The biaxial strain in the (001) plane at which the density of Si4GeSnC4 (Imm2) reaches 4.32 g/cm³, within 0.01 g/cm³, is sought by calculations with PET-OMat-S in UPET 0.3.1. Runs are restricted to -3, -1.5, 0, +1.5 and +3 %.

At 0 %, a value of 4.39 g/cm³ is obtained in the first run. The value obtained so far is too high. Since stretching a crystal usually lowers its density, +1.5 % was run next, and 4.32 g/cm³ was obtained. This is within the tolerance, and the search ends after two runs.